# Ionisation energy across films with (100) faces: locating a target value

The candidates are 11 films with (100) faces, and the target is an ionisation energy of 9.7 eV, within 0.2 eV. Calculations with HSE06@PBE in GPAW 26.7.0 treat them one at a time. Structural relaxation preceded these calculations and used PBE. The following table collects the band gap of each candidate from earlier calculations.

| candidate | crystal structure | film | band gap (eV) |
|---|---|---|---|
| MgSiO3(100) | C2/m | 5.2 Å | 4.57 |
| Ga4InP5(100) | Imm2 | 5.9 Å | 1.19 |
| In2Se3(100) | Imm2 | 6.2 Å | 2.30 |
| SnO2(100) | rutile | 12.1 Å | 2.74 |
| SiGeO4(100) | P2_1 | 8.8 Å | 5.96 |
| GeO2(100) | rutile | 20.1 Å | 3.22 |
| CO2(100) | P4_12_12 | 6.1 Å | 7.20 |
| Ga5SbP4(100) | Imm2 | 8.0 Å | 1.79 |
| Al4GaAs2P3(100) | Imm2 | 5.9 Å | 1.06 |
| LaAlO3(100) | I4/mcm | 10.8 Å | 5.48 |
| HfGeO4(100) | Cmmm | 9.9 Å | 2.21 |

For films with (100) faces, earlier results link a larger band gap with a higher ionisation energy in most cases, which indicates where to look next. Calculation starts with Al4GaAs2P3(100), whose ionisation energy comes out at 5.9 eV. A value that is too low calls for a larger band gap, so LaAlO3(100), whose band gap is 5.48 eV, is calculated next, giving 7.3 eV. The value is too low, which points to a larger band gap. The next candidate, CO2(100) at 7.20 eV, gives 10.8 eV. The last two results, taken along a straight line, suggest a band gap of roughly 6.66 eV. Among the candidates left, SiGeO4(100) with 5.96 eV is the closest match and gives 9.8 eV. The search therefore ends here, with this crystal as the one sought.